For Li3Sb (Fm-3m), the share of Sb replaced by Bi is sought at which the entropy at 298 K amounts to 28.9 J/(K·mol of atoms), with a tolerance of 0.2 J/(K·mol of atoms). Calculations with PET-OMAD-S in UPET serve to find it. The settings open to calculation are restricted to 0, 33.3, 66.7 and 100 %.

A first calculation is made at 100 %, giving 30.9 J/(K·mol of atoms). A value that is too high was obtained in the first run, which used the end point of the range of settings. The remaining settings all lie on one side of it, and 66.7 % is taken next. It gives 29.9 J/(K·mol of atoms).

A linear estimate from the last two runs places the target at about 33 %. The run is therefore made at 33.3 %, the nearest available setting, and yields 28.8 J/(K·mol of atoms). The tolerance is thereby met, and no further runs are needed.